Calculations with PBE in GPAW are used to find which of 16 crystals of three elements has an effective hole mass of 1.886 mₑ, within 0.100 mₑ. They are made for one candidate at a time. The structures used here are not relaxed with the present method but had been relaxed earlier with PBEsol. The table below lists the minimum direct gap of each candidate, as known from earlier calculations.

```
candidate	minimum direct gap (eV)
Al4GeO8 (C2/m)	4.021
ScInN2 (I-42d)	2.366
Si3SnO8 (Immm)	3.348
In4AsP3 (Amm2)	0.360
LiNbO3 (R-3)	3.987
Bi3Se4Br (C2/m)	1.029
CdGeP2 (I-42d)	0.892
Zn4Te3S (P-43m)	1.131
Li7VO6 (R3)	1.835
Zn6SeS5 (P3m1)	1.667
ZnSiN2 (P3m1)	0.774
Li4SiO4 (Cmcm)	5.495
ZrSi4C5 (I-4)	2.000
Al4AsP3 (Amm2)	1.433
LuYO3 (P-3m1)	4.316
NbInO4 (Cmmm)	2.098
```

Within crystals of three elements, earlier results show a larger minimum direct gap mostly paired with a larger effective hole mass, and this is what guides the choice here.

The search starts with In4AsP3. Its effective hole mass is 0.087 mₑ. This is too low, so the next candidate should have a larger minimum direct gap: ScInN2, with a minimum direct gap of 2.366 eV. It gives 1.657 mₑ. The result lies below the target. We therefore turn to a crystal with a larger minimum direct gap, namely Si3SnO8 (3.348 eV), and obtain 1.352 mₑ. Against expectation, Si3SnO8 ends up further from the target. The minimum direct gap is a guide, not a law, and the search continues. Since the value is too low, the next candidate is LiNbO3, with a larger minimum direct gap of 3.987 eV. Its result is 1.824 mₑ. The result meets the target of 1.886 mₑ within the tolerance, and this crystal is the one sought.